Which of 10 crystals that contain titanium has a volume per atom of 15.466 Å³, within 0.200 Å³? To answer this, we calculate the volume per atom of one candidate after another with LDA in VASP. The table below gives the mean atomic mass of every candidate, which is known beforehand.

| candidate | structure | mean atomic mass (u) |
|---|---|---|
| Ti3VC4 | I4/mmm | 30.3 |
| Ti3CN2 | P-3m1 | 30.6 |
| Ti3NbGe2 | I4mm | 63.6 |
| TiTaSi4 | Amm2 | 56.9 |
| LiTiSe2 | P-3m1 | 53.2 |
| Eu2TiO4 | I4/mmm | 59.4 |
| TiWO4 | I-4m2 | 49.3 |
| TiIrWMo | F-43m | 130.0 |
| Ti3V2C2N3 | R3m | 31.2 |
| Ti4MoN5 | P-6m2 | 35.7 |

For crystals that contain titanium, earlier results indicate that the volume per atom is mostly larger where the mean atomic mass is higher. The choice of candidate is guided accordingly.

The search starts at Ti3V2C2N3, whose calculated volume per atom is 8.940 Å³. Too low a value calls for a higher mean atomic mass. The next candidate is Ti3NbGe2, at 63.6 u, and it yields 15.546 Å³. This meets the requirement, and the search is complete after two runs.